This search looks for the pressure at which the minimum direct gap of GaN (wurtzite) comes to 2.197 eV, within 0.020 eV, using PBEsol+D3(BJ) in GPAW. We can run calculations only at 0, 4, 8 and 12 GPa.

The search begins at 0 GPa, with a result of 1.840 eV. The first run uses a setting at the end of the available range and gives a value that is too low. Only settings on one side remain, so the next run uses 8 GPa, which gives 2.085 eV.

From a linear estimate on the last two points, the target lies at about 11.7 GPa. The run at the nearest setting, 12 GPa, gives 2.195 eV. The result matches the target of 2.197 eV within the tolerance, and the search stops after three runs.